Selecting crystals of space group Pm that contain phosphorus by minimum direct gap

For 10 crystals of space group Pm that contain phosphorus, the question is which one has a minimum direct gap of 2.40 eV within 0.07 eV. Runs use GLLB-SC with GPAW 26.7.0, one crystal at a time. The crystal structures were relaxed beforehand with PBEsol.

The candidates and their mean atomic masses, known in advance:

| candidate | mean atomic mass (u) |
|---|---|
| GaInAsP | 72.6 |
| Cs2PNO6 | 40.7 |
| Al3InP4 | 40.0 |
| AlInAsP | 61.9 |
| Al2Ga2AsP3 | 45.2 |
| Al3Ga2InP6 | 43.4 |
| AlGaAsP | 50.7 |
| Al3GaAs2P2 | 45.3 |
| Ga6SbAsP4 | 61.6 |
| Al4AsP3 | 34.5 |

Among crystals of space group Pm that contain phosphorus, a higher mean atomic mass has mostly gone with a smaller minimum direct gap in earlier results. The choice of the next candidate relies on this, within crystals of space group Pm that contain phosphorus only.

The search begins with Ga6SbAsP4, whose minimum direct gap comes out at 1.00 eV. Too low: the search moves to a lower mean atomic mass, choosing AlGaAsP (50.7 u). The result is 2.36 eV. With this result the crystal meets the target of 2.40 eV, after two runs in all.